### A survey of crystals of space group P2_1/m for a chosen transverse speed of sound

The question here is which of 11 crystals of space group P2_1/m has a transverse speed of sound of 2.33 km/s, within 0.07 km/s, with the transverse speed of sound calculated for one candidate at a time at the MACE-MPA-0+D3(BJ) level in MACE 0.3.16. Earlier calculations provide the mean nearest-neighbour distance for every candidate, as summarised below.

| candidate | mean nearest-neighbour distance (Å) |
|---|---|
| Sb4Te3S3 | 2.695 |
| La2Si2O7 | 1.765 |
| HfGeO4 | 1.867 |
| SiGeSnN4 | 1.807 |
| LaLuS3 | 2.721 |
| Lu2Si2O7 | 1.721 |
| LuYO3 | 2.216 |
| ScAlInN3 | 2.140 |
| Ge2SnN4 | 1.867 |
| BaCSIN | 2.086 |
| CdBiBrO2 | 2.302 |

Since earlier results for crystals of space group P2_1/m show that those with a larger mean nearest-neighbour distance mostly have a lower transverse speed of sound, the mean nearest-neighbour distance of each candidate offered a guide to where its transverse speed of sound would lie. Beginning with BaCSIN, one obtains a transverse speed of sound of 1.63 km/s. Too low a result leads next to SiGeSnN4, whose mean nearest-neighbour distance of 1.807 Å is smaller, and the calculation gives 3.32 km/s. Because the last value is too high, HfGeO4 is chosen next for its larger mean nearest-neighbour distance of 1.867 Å, yielding 2.33 km/s. This value matches the target of 2.33 km/s within the tolerance, so this crystal is the one sought.